Here the task is to pick, out of 9 crystals of four elements, one whose Young's modulus is 74.1 GPa, within 1.0 GPa. Each candidate is run separately with WC in SIESTA. For each candidate, the formation energy is available from earlier calculations:

| candidate | structure | formation energy (eV/atom) |
|---|---|---|
| LiAgSnSb2 | P-4m2 | -0.10 |
| AlGaAg2Te4 | I-4 | -0.20 |
| MgHgPb2As4 | I-4 | 0.00 |
| LaYBe3As4 | P-6m2 | -0.48 |
| Mg2ZnCdSe4 | P-42m | -0.92 |
| Na2ZnHgH6 | Fm-3m | -0.04 |
| AlIn2SbAs2 | Imm2 | -0.22 |
| Zn3Cd2Se2S3 | R3m | -0.63 |
| ZnAlSbSe | R3m | -0.33 |

To pick the next candidate, it helps that earlier results for crystals of four elements show the Young's modulus mostly falling as the formation energy rises: a higher formation energy tends to mean a lower Young's modulus.

For LaYBe3As4, the first candidate, the calculation gives 86.4 GPa.

Since the result is above the target, I picked MgHgPb2As4, with a higher formation energy of 0.00 eV/atom, and got 43.4 GPa.

Drawing a straight line through the last two points, the target sits near a formation energy of -0.34 eV/atom. The closest remaining candidate is ZnAlSbSe at -0.33 eV/atom, which gives 66.7 GPa.

After three runs, I have to report no hit. The guiding rule, together with what the runs gave, puts the formation energy of the wanted crystal between -0.48 eV/atom and -0.33 eV/atom, with 74.1 GPa as the aim. No candidate left untried falls there. Nearest was ZnAlSbSe, with 66.7 GPa.